The search covers 10 crystals that contain titanium. Density of states near the Fermi level is calculated successively with PBE in SIESTA until a value within 0.01 states/eV per atom of 0.23 states/eV per atom is found. Table: volume per atom per candidate, from earlier calculations.

| candidate | structure | volume per atom (Å³) |
|---|---|---|
| TiRu2BiO6 | R3 | 12.115 |
| Ti2SnN2O | I4mm | 13.426 |
| TiS | NiAs type | 14.997 |
| HfTi4N5 | Immm | 10.156 |
| Hf2TiVSi4 | Pmmm | 15.851 |
| TiH2 | I4/mmm | 7.184 |
| Li4TiNb3 | Im-3m | 15.394 |
| Mg2TiB6 | Cmmm | 9.299 |
| TiTa3C4 | Cmmm | 10.991 |
| HfTi3N4 | C2/m | 10.272 |

Among crystals that contain titanium, a larger volume per atom has mostly gone with a higher density of states near the Fermi level in earlier results, and the search uses this.

For Li4TiNb3, the first candidate, the calculation gives 0.56 states/eV per atom. Above target. A candidate with a smaller volume per atom is taken: Mg2TiB6, volume per atom = 9.299 Å³, giving 0.22 states/eV per atom. The result matches 0.23 states/eV per atom, so this crystal is the one sought. The search ends after two runs.